Locating a crystal with a given volume per atom among crystals that contain copper

We have 15 crystals that contain copper and want one with a volume per atom of 21.127 Å³, give or take 0.500 Å³. The volume per atom is obtained from PBE+D3 calculations in CP2K 2026.2, for one candidate after another.

The candidates and their known mean atomic masses are as follows.

```json
[
  {"candidate": "Sr2CuI2O2 (I4/mmm)", "mean atomic mass (u)": 75},
  {"candidate": "CuCNO (R3m)", "mean atomic mass (u)": 26},
  {"candidate": "CdCu2SnS4 (I-42m)", "mean atomic mass (u)": 61},
  {"candidate": "AlGaCu2O4 (P2/m)", "mean atomic mass (u)": 36},
  {"candidate": "Cu3AsP2Cl2 (Fmm2)", "mean atomic mass (u)": 50},
  {"candidate": "GaCuF4 (Cmmm)", "mean atomic mass (u)": 35},
  {"candidate": "MgCuPBr (P4/mmm)", "mean atomic mass (u)": 50},
  {"candidate": "CuBi (NiAs type)", "mean atomic mass (u)": 136},
  {"candidate": "AlCuO2 (R-3m)", "mean atomic mass (u)": 31},
  {"candidate": "CuBiO2 (P3m1)", "mean atomic mass (u)": 76},
  {"candidate": "LiGaInCuO4 (P3m1)", "mean atomic mass (u)": 40},
  {"candidate": "CuTeCN (R3m)", "mean atomic mass (u)": 54},
  {"candidate": "ZnCuSn2O4 (I4mm)", "mean atomic mass (u)": 54},
  {"candidate": "La2CuAgSi2 (P-6m2)", "mean atomic mass (u)": 84},
  {"candidate": "MgAl2Cu (Cmcm)", "mean atomic mass (u)": 35}
]
```

Earlier results for crystals that contain copper show that those with a higher mean atomic mass mostly have a larger volume per atom. This guides the choice of the next candidate.

We start with Sr2CuI2O2, whose volume per atom comes out as 23.572 Å³. To bring the value down, we pick CdCu2SnS4, whose mean atomic mass of 61 u is lower. This yields 21.370 Å³. This result is within the tolerance of the target value, so the search stops, having needed two runs.